### Finding the biaxial strain in the (001) plane that gives Zn6Cd2Te2SeS5 (Cmm2) the wanted mean nearest-neighbour distance

Here we search for the biaxial strain in the (001) plane that gives Zn6Cd2Te2SeS5 (Cmm2) a mean nearest-neighbour distance of 2.4045 Å, within 0.0010 Å. Each run is a calculation with PET-OMAD-S in UPET 0.3.1. We can only run the calculations at the following settings: -1, 0, +1 and +2 %. Values in between are not available.

The first run, at 0 %, gives 2.4110 Å.

The value so far is too high. Since stretching a crystal usually moves its atoms apart, the next run uses -1 %, and it gives 2.4046 Å.

That is close enough to the target of 2.4045 Å, so the search stops here after two runs.